To find which of 10 crystals that contain gold reaches a density of 8.54 g/cm³ (within 0.30 g/cm³), candidates were run one by one with SevenNet-l3i5 in SevenNet 0.13.0.

Each candidate's mean atomic mass is available beforehand, as listed here.

```
candidate   structure  mean atomic mass (u)
Rb3K3Au2O2      P-4m2                    80
AgAuSn2          P3m1                   136
Ti2In3Au3        Amm2                   129
LiAuB2C2        P-3m1                    42
Ag3AuSn4         Cmce                   124
LuAu        CsCl type                   186
TiZnAu6        P4/mmm                   162
Ce2AuO4        I4/mmm                    77
LaAuGe         P6_3mc                   136
Cu2AuPt         F-43m                   130
```

Earlier results for crystals that contain gold show that those with a higher mean atomic mass mostly have a higher density. This guides the choice of candidates. The first candidate is Rb3K3Au2O2, and its density comes out as 4.05 g/cm³. Too low. Moving to a higher mean atomic mass, the next candidate is LaAuGe (136 u), which gives 9.34 g/cm³. From the last two results, a linear estimate calls for a mean atomic mass of roughly 128 u. Next is Ti2In3Au3, with 129 u, returning 11.11 g/cm³. The result for Ti2In3Au3 moved away from the target, against the rule of thumb, so mean atomic mass is not all that counts. The search continues. With the result too high, the search moves to Ag3AuSn4, whose mean atomic mass is 124 u, a lower value. It yields 8.68 g/cm³. That matches the target of 8.54 g/cm³, and the search ends after four runs.